The task: find the biaxial strain in the (001) plane at which PdPtSiGe (P2_1/m) has a mean nearest-neighbour distance of 2.4657 Å, give or take 0.0004 Å. Each trial is a PBE calculation run in VASP. The available settings are limited to -1, -0.5, 0, +0.5 and +1 %.

The first run, at 0 %, gives 2.4679 Å.

The value so far is too high. Since stretching a crystal usually moves its atoms apart, the next setting should be −1 %. It gives 2.4635 Å.

Using a linear estimate through the last two points gives about −0.50 %. The nearest setting is −0.5 %, and there the value is 2.4656 Å.

That is close enough to the target of 2.4657 Å, and we can stop.